Our question is at what biaxial strain in the (010) plane the density of GeSn3O8 (Pmmm) reaches 6.45 g/cm³, allowing a tolerance of 0.01 g/cm³. To answer it, we run calculations with PET-OMat-S+D3(BJ) in UPET 0.3.1. Only -1, -0.5, 0, +0.5 and +1 % are available as settings for the runs, and any answer must be chosen from among them.

A first run at 0 % gives us 6.56 g/cm³.

Since the result so far is too high and since stretching a crystal usually lowers its density, the sensible next step is +0.5 %. Running it gives 6.51 g/cm³.

A straight line through the last two runs reaches the target at about +1.10 %. The nearest setting available is +1 %, and it gives 6.45 g/cm³.

The result lies within the tolerance, which means the search is finished. Reaching 6.45 g/cm³ took three runs.

It helps to see the runs side by side, so the table that follows collects them in the order we ran them.

```
strain (%)  density (g/cm³)
0                      6.56
0.5                    6.51
1                      6.45
```